The task is to find the biaxial strain in the (001) plane at which SiO2 (P1) has an in-plane stress of 1.959 GPa, within 0.200 GPa. The calculations are carried out with PBEsol in VASP. The set of available settings is limited to -2, -1, +1 and +2 %.

At -1 %, the first calculation gives -0.828 GPa. Our value is too low. It is known that more stretching needs more tensile stress, so the search continues with +2 %. This gives 1.974 GPa. The target of 1.959 GPa is met within the tolerance, and the search ends here.